Which of 13 crystals that contain hafnium has a mean nearest-neighbour distance of 1.988 Å, within 0.030 Å? We calculate the mean nearest-neighbour distance with PBE in VASP 6.6.1, one candidate at a time.

Here is the mean atomic mass of each candidate. These values are already known.

\begin{tabular}{lr}
\hline
candidate & mean atomic mass (u) \\
\hline
Hf3TiO8 (C222) & 59.28 \\
HfC (P3m1) & 95.25 \\
HfVSi2 (Pmmm) & 71.40 \\
HfVO4 (P-4m2) & 48.90 \\
ZrHfS3O (Imma) & 63.65 \\
Hf2Cd (I4/mmm) & 156.46 \\
Hf4Co4Si7 (I4/mmm) & 76.42 \\
HfPbSbN (P3m1) & 130.36 \\
HfMoO4 (P2\_1) & 56.41 \\
Hf2PtWSi4 (Pm) & 106.03 \\
HfNbSi4 (Amm2) & 63.96 \\
ZrHf2CN2 (Immm) & 81.37 \\
HfSi5Ge6 (P3m1) & 62.89 \\
\hline
\end{tabular}

Earlier results for crystals that contain hafnium link the two properties: a higher mean atomic mass mostly comes with a larger mean nearest-neighbour distance. This holds for crystals that contain hafnium, and we use it to guide the choice.

The first candidate is Hf2Cd. Its mean nearest-neighbour distance comes out as 3.068 Å.

The result is too high. We move to a lower mean atomic mass and take HfVO4 (48.90 u). It gives 1.981 Å.

That is close enough to 1.988 Å. This crystal is the one we wanted.